Matching of a target minimum direct gap within a set of crystals of space group I-42m

Among 9 crystals of space group I-42m, the one with a minimum direct gap of 3.8 eV, within 0.1 eV, is sought. The minimum direct gap is calculated for one candidate at a time with r2SCAN in the unnamed plane-wave code. The candidates are listed below together with their mean atomic masses, which are known in advance.

```
candidate   mean atomic mass (u)
BeAl2SiN4                  18.39
Be2InCuS4                  40.58
Be3CdO4                    25.43
ZnCu2GeS4                  49.17
SrTiAl2O6                  28.54
Mg2AlAgS4                  38.96
AlCd2AuSe4                 95.58
CdAg2SiS4                  60.56
NaMg2AlTe4                 76.12
```

In earlier results for crystals of space group I-42m, the mean atomic mass and the minimum direct gap mostly change in opposite directions. This relation, limited to crystals of space group I-42m, served as a guide in the search. For Mg2AlAgS4, the first candidate, the minimum direct gap is calculated to be 3.2 eV. This result is too low, so a crystal with a lower mean atomic mass is taken next: Be3CdO4, with a mean atomic mass of 25.43 u. It gives 3.8 eV. This crystal is thus the one sought, and no further candidates were calculated. In total, two runs were made.